# Finding a chosen ionisation energy among films with (110) faces that contain bismuth

The aim is to find, among 10 films with (110) faces that contain bismuth, a crystal whose ionisation energy is 3.896 eV, to within 0.100 eV. Candidates are calculated one after the other using PBE in GPAW.

From earlier calculations, the candidates have the following values of mean nearest-neighbour distance.

| candidate | crystal structure | film | mean nearest-neighbour distance (Å) |
|---|---|---|---|
| YPtBi(110) | half-Heusler | 11.9 Å | 2.84 |
| BiVO4(110) | I4_1/amd | 7.8 Å | 1.83 |
| Ga2BiSb(110) | I-42d | 4.5 Å | 2.68 |
| Ga5Bi2Sb3(110) | – | 11 Å, Bi at the surface | 2.69 |
| Sr3Ca6BiSb2P3(110) | – | 9 Å, Sb at the surface | 2.92 |
| CdBiS2Br(110) | C2/m | 7.8 Å | 2.59 |
| Sr3Ca6BiAs2P3(110) | – | 9 Å, As at the surface | 2.89 |
| ZrCoBi(110) | half-Heusler | 4.4 Å | 2.44 |
| LiBiI4(110) | Imma | 6.3 Å | 2.86 |
| SrCa2BiP(110) | – | 9 Å, Bi at the surface | 2.93 |

Among films with (110) faces that contain bismuth, a larger mean nearest-neighbour distance has mostly gone with a lower ionisation energy in earlier results. That is a useful guide for picking the next candidate.

1. The first crystal calculated is Sr3Ca6BiSb2P3(110). Its ionisation energy is 3.553 eV.
2. Too low. Moving to a smaller mean nearest-neighbour distance, the next choice is YPtBi(110) (2.84 Å), which yields 3.617 eV.
3. A linear estimate from the last two results points to a mean nearest-neighbour distance of about 2.49 Å. ZrCoBi(110), at 2.44 Å, is the nearest of those left, and its result is 3.890 eV.

The result falls within the tolerance, so this crystal is the answer and no more candidates need checking.